**FeCo2Pt (Cm) and its volume per atom: a scan of strain along [001] under uniaxial stress**

The aim is to find the strain along [001] under uniaxial stress at which the volume per atom of FeCo2Pt (Cm) reaches 11.855 Å³, to within 0.007 Å³. This is determined from calculations with EAM in LAMMPS 22 Jul 2025. Runs can be carried out at -1.5, -0.75, 0, +0.75 and +1.5 %, and nowhere in between.

At 0 %, the first calculation gives 11.818 Å³. At this stage the result is too low. It is known that stretching a crystal usually gives it more volume, so the search moved to +0.75 %, which gave 11.856 Å³.

This lies within the tolerance, so the search ends here. An interpolation between the runs puts the point of exactly 11.855 Å³ at roughly +0.730 %.